Which of 10 crystals that contain aluminium has a mean nearest-neighbour distance of 2.557 Å, within 0.040 Å? The mean nearest-neighbour distance was calculated for one candidate at a time with PET-MAD-S 1.6 in UPET.

The known mean atomic masses of the candidates are as follows.

| candidate | structure | mean atomic mass (u) |
|---|---|---|
| LiAlH4 | P-43m | 6 |
| Al3Ga3SbAs3P2 | Cm | 58 |
| Al3BN4 | P3m1 | 18 |
| Al5PtW2 | P4/mmm | 87 |
| Al5InAs2N4 | Cm | 38 |
| GaAlN2 | R-3m | 31 |
| LuYAl4C4 | P4/m | 42 |
| AlIr7 | Fm-3m | 172 |
| VAlC2 | R3m | 25 |
| TiAl6W | C2/m | 49 |

The selection is guided by earlier results for crystals that contain aluminium: in these, a higher mean atomic mass mostly goes with a larger mean nearest-neighbour distance.

Starting with LiAlH4, the result is 1.660 Å.

The next candidate is Al5PtW2, selected for its higher mean atomic mass of 87 u, since the previous value was too low. Its result is 2.725 Å.

The last two results define a straight line. It reaches the target at a mean atomic mass of about 74 u. Among those left, Al3Ga3SbAs3P2 is closest, at 58 u, and gives 2.425 Å.

The search ends here without a match. Going by the results so far and the rule that guided the search, the wanted crystal should have a mean atomic mass between 58 u and 87 u, but none of the untried candidates falls in that range. The closest result was that of Al3Ga3SbAs3P2, at 2.425 Å.